Among 9 crystals of space group I4/mmm, we looked for a maximum atomic spin moment of 3.81 μB, within 0.10 μB. The maximum atomic spin moment was computed with r2SCAN in the unnamed code for one candidate at a time. All structures were first relaxed with PBEsol.

We list below the density of states near the Fermi level of each candidate. The values come from earlier calculations.

```
candidate,DOS within 0.2 eV of the Fermi level (states/eV per atom)
Fe4Pt,0.658
YCo2Pb2,0.819
HoFe2Sn2,0.887
Nb4CrN5,0.410
SmMn2Si2,1.317
CrNi3,0.884
FeNi3,0.850
HoRu2Sn2,1.359
EuFe2As2,0.867
```

The choice of candidates followed a trend from earlier results for crystals of space group I4/mmm. In these, the density of states near the Fermi level and the maximum atomic spin moment mostly rise together.

YCo2Pb2 was calculated first. It gives 1.38 μB. To raise the result, we chose SmMn2Si2, whose density of states near the Fermi level is higher (1.317 states/eV per atom). This gives 5.37 μB. The result exceeds the target. HoFe2Sn2, with its lower density of states near the Fermi level of 0.887 states/eV per atom, gives 3.86 μB. Its value matches 3.81 μB within the tolerance, so this crystal is the one we looked for.